We want to find the biaxial strain in the (100) plane at which Zr2N2O (I4/mmm) has a volume per atom of 18.10 Å³, give or take 0.02 Å³. The runs use PET-OMat-S in UPET 0.3.1. Only the following settings are available for runs: 0, +1, +2 and +3 %.

The first run, at 0 %, gives 17.91 Å³. The current result is too low. It is known that stretching a crystal usually gives it more volume, so the search continues with +1 %. This gives 18.01 Å³.

A straight line through the last two runs reaches the target at about +1.9 %. The nearest available setting is +2 %, which gives 18.11 Å³. This meets the target within the tolerance. The search took three runs in total.